### Biaxial strain in the (001) plane as a handle on the mean nearest-neighbour distance of Co3NiSi8 (Pmmm)

In this exercise, the biaxial strain in the (001) plane is varied until the mean nearest-neighbour distance of Co3NiSi8 (Pmmm) lies within 0.0010 Å of 2.2947 Å. The mean nearest-neighbour distance is calculated with PET-OMAD-S in UPET 0.3.1. Runs can only be set up at the following settings: 0, +1, +2 and +3 %.

The first run, at +3 %, gives 2.3061 Å. So far the result is too high, and it is known that stretching a crystal usually moves its atoms apart. The search therefore continues with +1 % and obtains 2.2974 Å.

A straight line through the last two runs reaches the target at about +0.4 %. The nearest available setting is 0 %, which gives 2.2918 Å. Since 2.2947 Å lies between the results for the adjacent settings 0 % and +1 %, and neither is within the tolerance, no available setting fits. The best we can report is +1 %, giving 2.2974 Å. Linear interpolation between the two suggests about +0.5 %.